# Matching a wanted substitution energy within gallium-doped crystals

We seek a crystal among 9 gallium-doped crystals with a substitution energy of 4.24 eV, within 0.10 eV. The substitution energy is computed for one candidate at a time. The calculations use PBEsol in VASP 6.6.1.

The change in volume per atom of every candidate is known from earlier calculations. It is shown below.

| candidate | crystal structure | defect | change in volume (%) |
|---|---|---|---|
| MnCO3 | R-3c | Ga-doped, cell of 40 atoms | 0.91 |
| AlN | P6_3/mmc | Ga-doped, cell of 32 atoms | 0.86 |
| CdS | wurtzite | Ga-doped, cell of 36 atoms | -0.31 |
| TiNbAl2Ru4 | P4/mmm | Ga-doped, cell of 32 atoms | 0.05 |
| CdZnS2 | P-4m2 | Ga-doped, cell of 32 atoms | -0.03 |
| In2S3 | P6_1 | Ga-doped, cell of 30 atoms | -1.54 |
| Mg2SiGeN4 | P2_1 | Ga-doped, cell of 32 atoms | 1.95 |
| Mg3Zn5O8 | P3m1 | Ga-doped, cell of 48 atoms | 0.54 |
| Zr3Tl | Pm-3n | Ga-doped, cell of 32 atoms | -0.93 |

Among gallium-doped crystals, a larger change in volume per atom mostly goes with a higher substitution energy. Earlier results show this. We use it to pick the next candidate.

The search begins with Ga-doped TiNbAl2Ru4. It gives 0.50 eV. Too low. The next candidate needs a larger change in volume per atom. We take Ga-doped Mg2SiGeN4, at 1.95 %. The result is 4.17 eV. That is the crystal we wanted. The search took two runs.